### Target lattice parameter c for NaTaO3 (Pnma) through adjustment of the share of Ta replaced by Sb

For NaTaO3 (Pnma), we search for the share of Ta replaced by Sb that brings the lattice parameter c to 5.4378 Å within 0.0040 Å. Each run is an r2SCAN calculation in VASP. The choice is limited to 0, 25, 50, 75 and 100 %. Runs at other settings are not possible.

We start at 50 % and obtain 5.4208 Å.

The result lies below the target, but a single run says nothing about the direction. A second run at 25 % gives 5.4370 Å.

This meets the target of 5.4378 Å within the tolerance, so no further runs are needed.